# How the volume per atom of Au (fcc) depends on pressure: status of the search

My target is a volume per atom of 16.55 Å³ for Au (fcc), with a tolerance of 0.03 Å³. I vary the pressure and calculate each setting with PBEsol in VASP. My runs are restricted to 0, 2.5, 5 and 7.5 GPa.

My first calculation was at 0 GPa. The result is 17.00 Å³. The value so far was too high. Since pressure lowers the volume per atom, I moved to 5 GPa, on the side this points to, and obtained 16.56 Å³. That is close enough to the target of 16.55 Å³, and the search ends here.